The goal is to find, among 10 crystals that contain indium, one with an effective hole mass of 0.134 mₑ ± 0.020 mₑ. Each candidate is calculated with r2SCAN in VASP 6.6.1. Known values of band gap from earlier calculations are collected here for all candidates.

```
candidate    structure  band gap (eV)
Y2AlInN4          P3m1          1.487
Al2Ga2InP5         R3m          1.555
ScAl4InN6         C2/m          2.932
Ga3InTl4Se8      P-42m          0.896
In3AsP2             Cc          0.705
InAlN2           P-6m2          1.167
Ga3InHg2Se8         C2          1.246
In4AsP3           Pmm2          0.754
AlGaIn2Sb4       I-42m          0.475
AlIn3S6             R3          1.506
```

Previous results for crystals that contain indium show band gap and effective hole mass rising together in most cases, with a larger band gap usually paired with a larger effective hole mass. This guides the selection.

We start with AlIn3S6. Its effective hole mass comes out as 0.710 mₑ.

Above the target, so the search turns to a smaller band gap. AlGaIn2Sb4, at 0.475 eV, yields 0.077 mₑ.

A straight line through the two latest results suggests a band gap of about 0.568 eV. The next run is for In3AsP2, at 0.705 eV, and gives 0.122 mₑ.

With this result, the sought crystal is found and the search is complete.